**Search for a target band gap among crystals that contain selenium**

The aim is to find, among 10 crystals that contain selenium, one with a band gap of 0.86 eV to within 0.03 eV. Candidates are calculated one after another using LDA in CP2K 2026.2. Before these calculations, all structures had been relaxed using r2SCAN+D3(BJ).

Each candidate's mean atomic mass, known beforehand, is given in the following table.

| candidate | structure | mean atomic mass (u) |
|---|---|---|
| GaSe | P6_3mc | 74 |
| Zr4Te5Se3 | Pm | 103 |
| Ga2In2TeSe3 | P3m1 | 92 |
| Ga5In3Se6S2 | P3m1 | 77 |
| GaSbTeSe2 | C2/m | 95 |
| MoSeS | Pnma | 69 |
| GaSbTeSe2 | R3m | 95 |
| BiSbTe2Se | Cm | 133 |
| GaInTeSe2 | R3m | 94 |
| Mo2Se3S | P2/m | 77 |

Among crystals that contain selenium, a higher mean atomic mass has mostly gone with a smaller band gap in earlier results. The choice of candidate follows this.

As a starting point, GaSbTeSe2 (C2/m) is calculated, giving a band gap of 0.00 eV. This is too low, so a crystal with a lower mean atomic mass comes next: MoSeS, whose mean atomic mass is 69 u. It gives 0.86 eV. In total two runs were needed to find the crystal that was looked for.